## Setting the density of NbNiSi (half-Heusler) by varying the biaxial strain in the (111) plane

The density of NbNiSi (half-Heusler) depends on the biaxial strain in the (111) plane. Runs with LDA in VASP 6.6.1 are used to find where it comes to 6.91 g/cm³, within 0.01 g/cm³. Runs can only be done at -2.25, -1.5, -0.75 and 0 %. Nothing in between is available.

A first run at 0 % gives a value of 6.88 g/cm³.

So far the result is too low. It is known that stretching a crystal usually lowers its density. This points to -1.5 % as the next setting, and it gives 6.98 g/cm³.

A straight line through the last two runs reaches the target at about -0.45 %. The nearest available setting is -0.75 %, which gives 6.93 g/cm³.

Between the neighbouring settings -0.75 % and 0 % the result passes 6.91 g/cm³, yet neither lands within the tolerance. -0.75 % is nearer, at 6.93 g/cm³. By straight-line interpolation, the target would be reached at about -0.45 %.